The question for BaS (rock salt) is this: at which pressure does its lattice parameter a come to 6.432 Å, within 0.004 Å? Calculations with PET-OMat-S in UPET will tell us. We should keep in mind that runs are possible only at 0, 0.5, 1 and 1.5 GPa.

The first run, at 0 GPa, gives 6.458 Å.

We know that pressure usually shortens the lattice parameters. With the current value too high, this points us toward 0.5 GPa, and the run there gives 6.432 Å.

Since this is within the tolerance of the target, the search ends at this point.